# Searching over the share of P replaced by C for a wanted mean nearest-neighbour distance in TaP (WC type)

We look for the share of P replaced by C that brings the mean nearest-neighbour distance of TaP (WC type) to 2.419 Å (tolerance 0.010 Å), calculating with PET-OMAD-S in UPET 0.3.1. The available settings are 0, 33.3, 66.7 and 100 %, and no others.

We start at 100 % and get 2.256 Å.

Too low on the first run, at the edge of the range. Only one direction is left to search. With 33.3 %, the result is 2.416 Å. Good enough. The search is finished.